# Search for the biaxial strain in the (001) plane that gives Na2GeO3 (Cmc2_1) the wanted minimum direct gap

Calculations with HSE06@PBE (GPAW 26.7.0) were used to establish which biaxial strain in the (001) plane brings the minimum direct gap of Na2GeO3 (Cmc2_1) to 5.168 eV, with a tolerance of 0.010 eV. Before these calculations, the structures had been relaxed with r2SCAN. Runs are restricted to -3, -1.5, 0, +1.5 and +3 %.

At −3 %, the initial value is 5.275 eV. At the outermost setting the value already exceeded the target, which leaves settings on one side only. Of these, −1.5 % is run next, with a result of 5.212 eV. A straight line through the last two runs reaches the target at about −0.5 %. The nearest available setting is 0 %, which gives 5.143 eV. Between the adjacent settings −1.5 % and 0 % the results enclose 5.168 eV without either lying within the tolerance. A linear estimate between them gives about −0.5 %. The closest of the computed results is 5.143 eV, obtained for 0 %.